### Determination of the biaxial strain in its plane that yields a prescribed ionisation energy in Sb2Te2O (single layer)

At which biaxial strain in its plane does the ionisation energy of Sb2Te2O (single layer) come to 4.569 eV, within 0.007 eV? This is determined below with PBE in GPAW. The settings considered here are restricted to -1.5, -0.75, 0, +0.75 and +1.5 %.

Starting at 0 %, the calculation gives 4.623 eV. The value is too high. To determine which way the setting should be changed, a further run is performed at +0.75 %, which gives 4.660 eV. From a straight line through the two most recent results, the target is expected at about -1.09 %. The run is made at -0.75 %, the nearest available setting, and gives 4.585 eV. The previous step fell short in the right direction. The next run is therefore made at -1.5 %, giving 4.548 eV. The search therefore ends without a suitable setting. Although 4.569 eV is bracketed by the results for -1.5 % and -0.75 %, neither is close enough. -0.75 % comes nearest, giving 4.585 eV. By linear interpolation, the target would be reached at about -1.07 %.

The calculations are summarised below in the order of their execution.

```
strain (%)  ionisation energy (eV)
0                            4.623
0.75                         4.660
-0.75                        4.585
-1.5                         4.548
```